## Adjustment of biaxial strain in the (010) plane for a prescribed in-plane stress of AlAgO2 (Pna2_1)

Calculations with PBEsol in GPAW were used to determine the biaxial strain in the (010) plane at which the in-plane stress of AlAgO2 (Pna2_1) reaches 3.1 GPa, within 0.3 GPa. No settings other than -2.4, -1.2, +1.2 and +2.4 % were considered in the calculations.

A first run is made at -2.4 %. It gives -3.2 GPa. The next run used +1.2 %, which gave 1.6 GPa. This setting was chosen on the side indicated by physics, since more stretching needs more tensile stress and the preceding value was too low.

By a linear estimate from the last two runs, the target lies at about +2.3 %. The run is made at the nearest available setting, +2.4 %, and gives 3.3 GPa. The target 3.1 GPa is thereby reached within the tolerance, and no further runs were made.